The task was to determine at which biaxial strain in the (11-20) plane Ti3Ta3Al2C4 (P-3m1) has a density of 8.648 g/cm³ to within 0.020 g/cm³. I answered it with MACE-MPA-0 runs in MACE. Calculations can be carried out at -1.6, -0.8, 0, +0.8 and +1.6 % and at no other setting.

At 0 %, the first result was 8.446 g/cm³. At this point the result is too low. I know that stretching a crystal usually lowers its density, so the next setting to try is -1.6 %. It gave 8.635 g/cm³. The result lies within the tolerance of the target, so no further runs are needed.